### Picking a crystal by its minimum direct gap: a look at crystals of three elements

Among 10 crystals of three elements, we calculate the minimum direct gap of one candidate at a time with PW91 in VASP, looking for one within 0.10 eV of 0.40 eV. The structures themselves were not relaxed in these calculations. That step had been done earlier with PBEsol. Here is the known mean atomic mass for each candidate:

| candidate | structure | mean atomic mass (u) |
|---|---|---|
| Si2SnO6 | C222 | 30.10 |
| Au8SO3 | P-42m | 137.98 |
| HgGeSe2 | Pmn2_1 | 107.79 |
| Al2AsP | R3m | 39.96 |
| Mg2Cd3Te5 | Imm2 | 102.38 |
| TiZnO3 | R-3 | 32.25 |
| Mg2Zn3Te5 | Imm2 | 88.28 |
| BaTiO3 | R3m | 46.64 |
| Ba2In2O5 | Ima2 | 64.92 |
| Mg2Hg3Te5 | Imm2 | 128.84 |

For crystals of three elements, earlier results show that mean atomic mass and minimum direct gap tend to move in opposite directions: a higher mean atomic mass mostly means a smaller minimum direct gap. We use this to pick the next candidate. Our first calculation, for TiZnO3, gives 3.03 eV. The value lies above the target. A crystal with a higher mean atomic mass should help, so Mg2Hg3Te5 (128.84 u) is next, giving 0.42 eV. This crystal fits the target of 0.40 eV, and the search ends here.